Finding the biaxial strain in the (110) plane at which GaN (rock salt) reaches a target volume per atom

At what biaxial strain in the (110) plane is the volume per atom of GaN (rock salt) 9.29 Å³, to within 0.02 Å³? We find out with LDA calculations in VASP 6.6.1. Runs are possible only at -1.5, -0.75, 0, +0.75 and +1.5 %.

A run at 0 % opens the search with 9.17 Å³. The current result is too low. It is known that stretching a crystal usually gives it more volume. This points to +1.5 %, which gives 9.39 Å³.

The linear estimate from the last two runs is about +0.82 %. We run at +0.75 %, the closest available setting, and get 9.28 Å³. This meets the target of 9.29 Å³ within the tolerance, and the search stops.